One of 12 crystals that contain oxygen is to be identified whose band gap comes to 5.38 eV, within 0.20 eV. The candidates are calculated in turn with PBE+D4 in CP2K.

From earlier calculations, the mean nearest-neighbour distance of the candidates is as follows.

| candidate | structure | mean nearest-neighbour distance (Å) |
|---|---|---|
| BiPO4 | P2_1/c | 1.70 |
| Mg5ZnO6 | Cmmm | 2.12 |
| LiPH2O2 | C2/m | 1.54 |
| NaCaO2 | P4/mmm | 2.39 |
| MgO | P6_3/mmc | 2.03 |
| LiNO3 | R-3c | 1.45 |
| Bi2SeO2 | I4/mmm | 2.52 |
| LiAlO2 | P3m1 | 1.77 |
| Li2CO3 | C2/c | 1.50 |
| Zn4Te3O | P-43m | 2.30 |
| MgZn2CdO4 | Amm2 | 2.01 |
| SrO | NiAs type | 2.59 |

Earlier results for crystals that contain oxygen show that those with a larger mean nearest-neighbour distance mostly have a smaller band gap. This guides the choice of the next candidate.

MgO is calculated first and gives 3.15 eV.

This is too low, so a crystal with a smaller mean nearest-neighbour distance is taken next: LiPH2O2, with a mean nearest-neighbour distance of 1.54 Å. It gives 5.38 eV.

Since this crystal matches the target of 5.38 eV, the search concludes with it.